Tuning the volume per atom of ZrHf (Cmmm) by pressure

Calculations with RPBE, carried out in VASP, are used to find the pressure at which ZrHf (Cmmm) has a volume per atom of 22.5 Å³, to within 0.1 Å³. At settings other than 0, 1.5, 3 and 4.5 GPa, no runs could be done.

A first run is made at 0 GPa. It gives 23.2 Å³.

The current result is too high, and pressure lowers the volume per atom. This fixes the side on which the next setting is chosen. At 1.5 GPa the calculation gives 22.8 Å³.

A linear estimate from the last two results places the target near 2.6 GPa. The run is made at 3 GPa, the closest available setting, and yields 22.5 Å³.

With this value the tolerance is met, and the search is complete.

All runs of this section are collected in the following table in chronological order.

```
pressure (GPa)  volume per atom (Å³)
0                               23.2
1.5                             22.8
3                               22.5
```